Tuning the in-plane stress of AlInO3 (R3c) through the biaxial strain in the (0001) plane

This search looks for the biaxial strain in the (0001) plane at which the in-plane stress of AlInO3 (R3c) equals 6.76 GPa, with a tolerance of 0.70 GPa. The calculations are done with PBEsol in VASP 6.6.1. Runs can be performed at -1.6, -0.8, +0.8 and +1.6 % and at no other settings.

Run one is made at -0.8 % and gives -3.80 GPa. The current result is too low, and more stretching needs more tensile stress. This points to +1.6 % as the next setting. The run there gives 7.03 GPa. This is within the tolerance, and the search ends. For exactly 6.76 GPa, interpolation between the runs suggests a setting of about +1.540 %.